# A search over crystals with the zinc-blende structure for a given longitudinal speed of sound

Among 12 crystals with the zinc-blende structure, one is sought with a longitudinal speed of sound of 3.81 km/s, within 0.30 km/s. Since each longitudinal speed of sound must be calculated with PET-MAD-S 1.6 in UPET, the candidates are taken one by one.

Values of the mean nearest-neighbour distance from earlier calculations are available for all candidates and are listed below.

```json
[
  {"candidate": "YN", "mean nearest-neighbour distance (Å)": 2.280},
  {"candidate": "HgSe", "mean nearest-neighbour distance (Å)": 2.685},
  {"candidate": "BP", "mean nearest-neighbour distance (Å)": 1.966},
  {"candidate": "AgS", "mean nearest-neighbour distance (Å)": 2.445},
  {"candidate": "CuS", "mean nearest-neighbour distance (Å)": 2.237},
  {"candidate": "AlAs", "mean nearest-neighbour distance (Å)": 2.460},
  {"candidate": "SnC", "mean nearest-neighbour distance (Å)": 2.187},
  {"candidate": "GaSb", "mean nearest-neighbour distance (Å)": 2.658},
  {"candidate": "BeS", "mean nearest-neighbour distance (Å)": 2.108},
  {"candidate": "ZnSe", "mean nearest-neighbour distance (Å)": 2.453},
  {"candidate": "AlN", "mean nearest-neighbour distance (Å)": 1.892},
  {"candidate": "SiSn", "mean nearest-neighbour distance (Å)": 2.611}
]
```

Since earlier results for crystals with the zinc-blende structure show that a larger mean nearest-neighbour distance mostly comes with a lower longitudinal speed of sound, the candidates are chosen with this in mind.

The search opens with ZnSe. Its longitudinal speed of sound is 4.38 km/s.

This is too high, so a crystal with a larger mean nearest-neighbour distance is chosen next: AlAs, with a mean nearest-neighbour distance of 2.460 Å. It gives 5.74 km/s.

The result for AlAs moved away from the target, against the rule of thumb, so the mean nearest-neighbour distance is not all that counts. The search continues. Since the value lies above the target, GaSb follows, with its larger mean nearest-neighbour distance of 2.658 Å. It yields 3.98 km/s.

This crystal is therefore the one that was sought, and the search ends here.